Finding the strain along [001] under uniaxial stress that gives W2Mo5 (C2/m) its wanted volume per atom

The aim is to find the strain along [001] under uniaxial stress at which W2Mo5 (C2/m) attains a volume per atom of 15.39 Å³, to within 0.01 Å³. Calculations with PBEsol in GPAW 26.7.0 provide the answer. Only the settings -1.5, -1, -0.5 and 0 % enter the calculations, so the answer must come from among them.

At −1 %, the first calculation yields 15.36 Å³. The value so far is too low. Since stretching a crystal usually gives it more volume, the search moves to 0 %, which gives 15.42 Å³. The two most recent runs define a straight line that meets the target at about −0.50 %. The run at −0.5 %, the nearest available setting, gives 15.39 Å³. This meets the target of 15.39 Å³ within the tolerance, so no further runs are needed.